For SnPbBi2 (P3m1), the volume per atom depends on the biaxial strain in the (0001) plane. This search finds the biaxial strain in the (0001) plane that gives a volume per atom of 38.359 Å³, within 0.050 Å³. The calculations are done with PBE in ABINIT. Only the settings -0.75, 0, +0.75 and +1.5 % are available for runs.

The first run is at +0.75 %. It gives 39.051 Å³.

The value so far is too high. Since stretching a crystal usually gives it more volume, the next setting is taken from the side this points to. That setting is 0 %. It gives 38.695 Å³.

A linear estimate from the last two runs puts the target near −0.71 %. The closest setting that can be used is −0.75 %. It gives 38.337 Å³.

The target of 38.359 Å³ is reached within the tolerance. The search stops after three runs.